The question was at which biaxial strain in the (100) plane the maximum zone-centre phonon frequency without LO shift of ZrGePb2O6 (Amm2) would reach 726.24 cm⁻¹, within 2.00 cm⁻¹, and we answered it with PBEsol calculations in the unnamed plane-wave code. Only the settings -3.6, -2.4, -1.2 and 0 % are admissible for the calculations.

At 0 %, the starting point, the calculation gave 737.36 cm⁻¹. That first run, at the outermost setting, gave a value that was too high. Nothing lay past it, so we went the other way to -2.4 %, and the result was 723.45 cm⁻¹. Between -2.4 % and 0 % the result crossed the target, so -1.2 % came next. That run gave 731.28 cm⁻¹. In the end no setting worked. The target of 726.24 cm⁻¹ lay between the results for -2.4 % and -1.2 %, which were neighbours, but neither result fell within the tolerance. The closer one was -2.4 %, with 723.45 cm⁻¹. A straight line between the two results reached the target at about -2.0 %.